## Share of Cd replaced by Zn and the lattice parameter c of Cd2TeSe (P-4m2)

The task is to find the share of Cd replaced by Zn at which Cd2TeSe (P-4m2) has a lattice parameter c of 6.177 Å, to within 0.008 Å. Calculations with r2SCAN, run in the unnamed code, are used for this. The admissible settings are 0, 25, 50, 75 and 100 %, and no values between them are computed.

The first run, at 25 %, gives 6.199 Å. The value is too high. To learn which way it moves, a second run is made at 50 %, and the result is 6.157 Å. The target of 6.177 Å falls between the results of two adjacent settings, 25 % and 50 %. Both miss the tolerance. The nearer result belongs to 50 % and is 6.157 Å. On a straight line between the two results, the target is reached at about 38 %.